## Searching crystals of space group Imm2 that contain phosphorus for a target Debye temperature

We look for a crystal among 11 crystals of space group Imm2 that contain phosphorus whose Debye temperature is 189.99 K, to within 10.00 K. Each candidate is calculated separately with PET-OMat-S, using UPET.

For every candidate, the mean atomic mass is known beforehand. It is given in the following table.

```
candidate	mean atomic mass (u)
Ga2InP3	57.86
Al3SbAsP	51.43
Al3AsPN	33.47
GaIn4As3P2	81.57
AlIn2SbP2	73.39
AlIn4As4P	81.69
GaIn2As2P	80.03
Al5As2P3	37.77
GaIn4Bi2P3	103.99
In3Sb2P	103.16
Al2GaP2N	33.27
```

Earlier results for crystals of space group Imm2 that contain phosphorus show that those with a higher mean atomic mass mostly have a lower Debye temperature. This guides the choice of the next candidate.

For Al5As2P3, the first candidate, the Debye temperature is 461.14 K.

The value exceeds the target. A candidate with a higher mean atomic mass is GaIn4Bi2P3 (103.99 u), and its result is 191.76 K.

That meets the target of 189.99 K, so the search stops with this crystal.